The question was what thickness of a film with (100) faces brings the net spin moment per atom of Mn2As (P4/nmm) to 1.955 μB, give or take 0.020 μB. I searched for the answer with PBEsol in VASP. I can't choose the setting freely. The runs can be done at 3.6, 5.3, 7.1 and 8.9 Å and at no other values.

I began with 8.9 Å, which gave 1.724 μB. The value from my first run was too low, and that run had used the last setting available in that direction. That left one side only, so I tried 5.3 Å and got 1.959 μB. Close enough to the target, so I stopped here.